# Finding the biaxial strain in the (110) plane at which Ba2ScGaO4F2 (I4/mmm) reaches a target in-plane stress

The question here is at which biaxial strain in the (110) plane the in-plane stress of Ba2ScGaO4F2 (I4/mmm) reaches 2.35 GPa, within 0.30 GPa. Calculations with LDA in VASP are used to answer it. Within this work, runs are possible at -1, -0.5, +0.5 and +1 % and at no other settings.

First, +0.5 % is tried, giving 1.23 GPa. It is known that more stretching needs more tensile stress. With the present value too low, the next run therefore uses +1 %, which yields 2.38 GPa. With this value inside the tolerance, the search is complete after two runs.